**Setting the density of FePd3 (Cu3Au type) by biaxial strain in the (001) plane**

For FePd3 (Cu3Au type), the biaxial strain in the (001) plane is varied until the density lies within 0.02 g/cm³ of 10.72 g/cm³. The density at each setting is calculated with PET-OMat-S in UPET. Runs are available only at -2.4, -1.2, 0, +1.2 and +2.4 %.

The search starts at 0 %, where the value is 10.60 g/cm³. The last result is too low. Given that stretching a crystal usually lowers its density, the search continues with −2.4 %. The result there is 10.84 g/cm³.

The last two results, joined by a straight line, point to about −1.2 %. We run the nearest available setting, −1.2 %, and obtain 10.71 g/cm³. The search is complete after three runs, since this value is within the tolerance.